For FeSb2 (Pnnm), the biaxial strain in the (010) plane that gives a volume per atom of 19.20 Å³, within 0.05 Å³, is sought here with PBEsol in VASP 6.6.1. The accessible settings are limited to -2.25, -1.5, -0.75 and 0 %, and no intermediate values can be run.

The first run, at 0 %, gives 19.29 Å³.

Physically, stretching a crystal usually gives it more volume. The value so far being too high, the next run uses -0.75 % and produces 19.06 Å³.

No setting meets the tolerance. The target of 19.20 Å³ lies between the results for -0.75 % and 0 %, which are neighbouring settings, but neither result is close enough. The closest is 0 %, with 19.29 Å³. A straight line between the two results reaches the target at about -0.29 %.